The question is which of 14 crystals of space group P3m1 has an elastic constant C12 of 38.2 GPa, within 5.0 GPa. The elastic constant C12 is calculated with SevenNet-l3i5 in SevenNet 0.13.0, one candidate at a time.

Earlier calculations give the mean nearest-neighbour distance of every candidate, listed below.

| candidate | mean nearest-neighbour distance (Å) |
|---|---|
| TaWC | 2.14 |
| Mg2Cu2SeS3 | 2.33 |
| Ni3Cu3Se5S | 2.33 |
| In3CuAg | 2.81 |
| Al2In4As3N3 | 2.31 |
| NbWC | 2.14 |
| GaCuO2 | 1.91 |
| Al2SbAs | 2.55 |
| K2Pb2CS | 2.76 |
| GaCuS2 | 2.26 |
| Mg4SiGeO8 | 1.82 |
| Mg2Hg2SeS3 | 2.54 |
| VWC | 2.07 |
| Si11Ge | 2.37 |

Earlier results for crystals of space group P3m1 show that those with a larger mean nearest-neighbour distance mostly have a lower elastic constant C12, which helps guide the choice.

A first run on GaCuO2 yields 91.0 GPa. With the last result too high, GaCuS2 follows (mean nearest-neighbour distance 2.26 Å, which is larger), and it gives 58.2 GPa. Drawing a straight line through the last two points, the target sits near a mean nearest-neighbour distance of 2.47 Å. The closest remaining candidate is Mg2Hg2SeS3 at 2.54 Å, which gives 41.3 GPa. Close enough: this is the crystal that was wanted.